### Finding a target mean nearest-neighbour distance among crystals that contain phosphorus

The question is which of 10 crystals that contain phosphorus has a mean nearest-neighbour distance of 2.396 Å, within 0.010 Å. We calculate the mean nearest-neighbour distance one candidate at a time with LDA in GPAW.

The mean atomic mass of each candidate is already known and is listed below.

```json
[
  {"candidate": "In3Sb2P", "structure": "Imm2", "mean atomic mass (u)": 103.2},
  {"candidate": "CuBiPCl", "structure": "P3m1", "mean atomic mass (u)": 84.7},
  {"candidate": "BaCuP", "structure": "P6_3/mmc", "mean atomic mass (u)": 77.3},
  {"candidate": "AlTlAsP", "structure": "R3m", "mean atomic mass (u)": 84.3},
  {"candidate": "ZrPI", "structure": "P3m1", "mean atomic mass (u)": 83.0},
  {"candidate": "MoPBr", "structure": "P6_3mc", "mean atomic mass (u)": 68.9},
  {"candidate": "Al3GaAs2P2", "structure": "Pm", "mean atomic mass (u)": 45.3},
  {"candidate": "In4Sb2AsP", "structure": "I-4", "mean atomic mass (u)": 101.1},
  {"candidate": "Al2GaAs2P", "structure": "P3m1", "mean atomic mass (u)": 50.8},
  {"candidate": "NbP", "structure": "NiAs type", "mean atomic mass (u)": 61.9}
]
```

For crystals that contain phosphorus, earlier results point to a trend: the mean atomic mass and the mean nearest-neighbour distance mostly rise together. So a higher mean atomic mass suggests a larger mean nearest-neighbour distance, and we pick accordingly. For the first candidate, Al3GaAs2P2, the mean nearest-neighbour distance is 2.375 Å. The result is below target, so a higher mean atomic mass is called for. Al2GaAs2P has 50.8 u and comes out at 2.396 Å. That matches the target of 2.396 Å, and the search ends with this crystal.